Target: a mean nearest-neighbour distance of 4.9561 Å for CsK (CsCl type), within 0.0005 Å, reached by adjusting the biaxial strain in the (001) plane. Method: PBEsol, in CP2K. The possible settings for a run are limited to -3, -2, -1 and 0 %, so the answer has to be found among these values.

Starting at 0 %, the result is 4.9527 Å. At the outer end of the range, the first run fell short of the target. This leaves one direction open, and the protocol continues with -2 %. The value obtained there is 4.9585 Å. A straight line through the last two runs reaches the target at about -1.2 %. The nearest available setting is -1 %, which gives 4.9560 Å. With this the target of 4.9561 Å is met within the tolerance, and the search is complete.